For Si5GeSn2 (Pm), the density depends on the biaxial strain in the (100) plane. The aim is a density of 3.78 g/cm³, within 0.01 g/cm³. We calculate it with GFN1-xTB in tblite. The choice of setting is limited. A run can be made at 0, +1.5, +3 and +4.5 % only.

The first setting is 0 %. It gives 3.85 g/cm³. The current value is too high. We recall that stretching a crystal usually lowers its density. This points to +1.5 % as the next setting, and the calculation gives 3.78 g/cm³. This is within the tolerance. No further run is needed.